### Finding the share of As replaced by P that gives AlGa3SbAs3 (Pmm2) the wanted volume per atom

Using PBEsol in the unnamed plane-wave code, I vary the share of As replaced by P until the volume per atom of AlGa3SbAs3 (Pmm2) is 22.732 Å³ to within 0.100 Å³. I can only run the calculations at 0, 33.3, 66.7 and 100 %.

Run 1 at 0 %: 24.083 Å³. My starting point was already at the end of the range, and the result there was too high. That leaves only one direction to go, so the next run was 66.7 %, which gave 22.718 Å³. Close enough to 22.732 Å³. Search done.